For ZnHgSnS4 (I-4), we look for the strain along [110] under uniaxial stress that gives a minimum direct gap of 1.36 eV within 0.01 eV. The minimum direct gap is calculated with PBE+D3, using SIESTA. The structures used here are not relaxed with the same method. They were relaxed earlier with PBEsol. Only the following settings can be used in a run: -4.5, -3, -1.5 and 0 %.

Run 1 is at 0 % and gives 1.51 eV.

The result of the first run, made at the edge of the range of settings, was above the target. This leaves settings on one side only. Of these, -3 % is run next, with the result 1.36 eV. The value is close enough to the target of 1.36 eV, so no further run is needed.